# Finding a crystal with a given maximum atomic spin moment among crystals of four elements

Let us find, among 12 crystals of four elements, one whose maximum atomic spin moment is 1.7 μB within 0.1 μB. We calculate the candidates one by one with revTPSS in VASP 6.6.1.

For each candidate, the mean nearest-neighbour distance is known from earlier calculations and is shown in the table.

| candidate | mean nearest-neighbour distance (Å) |
|---|---|
| MnCdTeSe (P3m1) | 2.814 |
| MnFeNiPd (P4mm) | 2.523 |
| Co2NiCu4Pt (P4mm) | 2.483 |
| TiV2WO8 (Pm) | 1.923 |
| FeRe2SnC (P4/mmm) | 2.163 |
| KHf2TiO6 (Amm2) | 2.064 |
| TiNbCrN3 (P3m1) | 2.102 |
| Mn2FeSnC (P4/mmm) | 2.079 |
| MnFeNiPt (P4mm) | 2.528 |
| CaFeSO (Cmc2_1) | 2.080 |
| BaCaRu2O6 (Amm2) | 2.109 |
| HfVSiC (R3m) | 2.237 |

For crystals of four elements, earlier results show the mean nearest-neighbour distance and the maximum atomic spin moment mostly rising together, so a larger mean nearest-neighbour distance suggests a larger maximum atomic spin moment. That guides our choice.

The first candidate is MnFeNiPt. Its maximum atomic spin moment comes out as 3.5 μB. Too high a result points to a smaller mean nearest-neighbour distance, and FeRe2SnC, at 2.163 Å, is calculated next, yielding 1.4 μB. A linear estimate from the last two results suggests a mean nearest-neighbour distance of roughly 2.215 Å. We take HfVSiC, whose mean nearest-neighbour distance of 2.237 Å is nearest, and get 0.5 μB. Contrary to what we expected, HfVSiC is further from the target. Clearly, more than the mean nearest-neighbour distance matters. Being below the target, the result points to a larger mean nearest-neighbour distance. For Co2NiCu4Pt (mean nearest-neighbour distance 2.483 Å), the calculation gave 1.7 μB. This crystal meets the target, and we have found it after four runs.